The question is at which strain along [0001] under uniaxial stress the uniaxial stress of HfSe2 (CdI2 type) reaches −0.68 GPa, within 0.09 GPa. Calculations with rev-vdW-DF2 in Quantum ESPRESSO answer it. Runs are available only at -2, -1, +1 and +2 %.

The first run, at +1 %, gives 0.33 GPa. The last result was too high. The next setting was chosen on the side indicated by a known effect. That effect is that more stretching needs more tensile stress. With −1 %, the value is −0.43 GPa. A straight line through the last two runs reaches the target at about −1.7 %. The nearest available setting is −2 %. It gives −0.89 GPa. The settings −2 % and −1 % are neighbours. The target of −0.68 GPa lies between their results. Neither result is within the tolerance. The closer one is −2 %, with −0.89 GPa. A straight line between the two results reaches the target at about −1.5 %.